Tuning the in-plane stress of Bi2Se3 (Pnma) by biaxial strain in the (100) plane

Find the biaxial strain in the (100) plane at which Bi2Se3 (Pnma) has an in-plane stress of −0.90 GPa, within 0.20 GPa. The runs use PBE+D3(BJ) in VASP 6.6.1. We may compute the crystal at -2, -1, +1 and +2 % and at no other setting.

A first run at +2 % yields 1.45 GPa.

With the value too high and given that more stretching needs more tensile stress, the search moves to −1 %. Result: −0.83 GPa.

This matches −0.90 GPa within the tolerance, which ends the search.